Selection of a crystal with a target elastic constant C11 from crystals that contain aluminium

Calculations with PBEsol in the unnamed plane-wave code were performed for one candidate at a time, in order to identify among 9 crystals that contain aluminium one whose elastic constant C11 is 75.05 GPa, within 10.00 GPa.

For each candidate, the volume per atom is known from previous calculations and is shown in the table below.

| candidate | structure | volume per atom (Å³) |
|---|---|---|
| AlIn4Sb5 | R3m | 33.5 |
| TiNb2AlC2 | P6_3/mmc | 12.8 |
| Al2GeSe | I-42d | 23.6 |
| Al5CuRuW | P4/mmm | 14.0 |
| AlRu | CsCl type | 13.2 |
| AlNiPt | I4mm | 12.8 |
| AlGa5SbAs5 | P3m1 | 23.7 |
| TiAlW | P-6m2 | 15.5 |
| Al4SeC2S | I-4 | 15.8 |

For crystals that contain aluminium, earlier results indicate that the elastic constant C11 is mostly lower where the volume per atom is larger. This was taken into account when the candidates were chosen.

The search was begun with AlRu, for which 342.18 GPa was obtained. As the value exceeded the target, AlIn4Sb5, whose volume per atom is larger at 33.5 Å³, was calculated next and gave 77.22 GPa. The result matches the target of 75.05 GPa, and the search among the crystals was ended.